At which biaxial strain in the (0001) plane does the strain normal to the plane of GaAlN2 (P3m1) reach -0.23 %, within 0.05 %? We answer this with PBEsol calculations in ABINIT 10.8.3. The setting can take the values -1, -0.5, +0.5 and +1 %, and runs at intermediate settings are not possible.

The first run, at +1 %, gives -0.53 %. Setting -0.5 % is tried next and gives 0.26 %. The choice follows from the last result being too low, since a crystal that is stretched in a plane usually gets thinner across it. A linear estimate from the last two runs puts the target near +0.43 %. We run at +0.5 %, the closest available setting, and obtain -0.26 %. The result is close enough to -0.23 %, and no further runs are needed.